The question here is which of the 11 crystals of space group P3m1 that contain selenium comes to a minimum direct gap of 1.362 eV, to within 0.030 eV. Calculations are done one candidate at a time, with HSE06@PBE in GPAW 26.7.0. The calculations use structures previously relaxed with a different method, PBEsol. Each candidate's mean atomic mass, known in advance, is as follows.

\begin{tabular}{lr}
\hline
candidate & mean atomic mass (u) \\
\hline
Mg3HgSe2S2 & 61.9 \\
Zn2TeSe & 84.3 \\
Zn3Hg3SeS5 & 86.4 \\
Cd8SeS7 & 75.2 \\
Zn5CdSe6 & 76.1 \\
Zn3Cd3SeS5 & 64.4 \\
MgCd5SeS5 & 68.8 \\
Cd4TeSe3 & 101.8 \\
Zn4TeSe3 & 78.3 \\
MgCd2Se3 & 81.0 \\
Zn4TeSe2S & 72.4 \\
\hline
\end{tabular}

The choice was guided by earlier results for crystals of space group P3m1 that contain selenium: where the mean atomic mass is higher, the minimum direct gap is mostly smaller.

Zn4TeSe3 is calculated first and gives 1.413 eV. The value is above the target, so Zn2TeSe is chosen for its higher mean atomic mass of 84.3 u. Its result is 1.362 eV. As this is close enough to the target of 1.362 eV, no further crystals were examined.